Searching crystals of space group C2/m for a chosen transverse speed of sound

Using PBE in VASP 6.6.1, we will calculate the transverse speed of sound of 10 crystals of space group C2/m one by one until we find one at 3.5 km/s, allowing a deviation of 0.1 km/s. We already know the mean atomic mass of all candidates. It is listed below.

```
candidate   mean atomic mass (u)
Mg4ZnSe5                      56
ScAlCu2O4                     33
Hf5NbC6                       88
Na2LiCo3O6                    27
Mg4SiSnO8                     27
Mg4ZnS5                       32
AlGaCu2O4                     36
MgGeO3                        29
Cd2Sn3O8                      55
Mg4ZnO5                       24
```

Here a trend helps: among crystals of space group C2/m, a higher mean atomic mass mostly goes with a lower transverse speed of sound, according to earlier results. This guides which candidate to try next.

We begin with Mg4ZnO5. Its calculated transverse speed of sound is 5.0 km/s. The value lies above the target. A crystal with a higher mean atomic mass is therefore next: Mg4ZnSe5, whose mean atomic mass is 56 u. It gives 3.0 km/s. A straight line through the last two results puts the target at a mean atomic mass of about 48 u. Among the crystals left, Cd2Sn3O8 comes nearest (55 u), and it gives 2.3 km/s. The result for Cd2Sn3O8 moved away from the target, against the rule of thumb. So mean atomic mass is not all that counts, and the search continues. Because the result is too low, we choose Na2LiCo3O6, whose mean atomic mass of 27 u is lower. Its result is 4.2 km/s. Using a straight line through the two latest results, the estimate is a mean atomic mass of about 37 u. Of the candidates left, AlGaCu2O4 (36 u) is closest, and its result is 3.5 km/s. Here we have found the crystal we wanted, after five runs.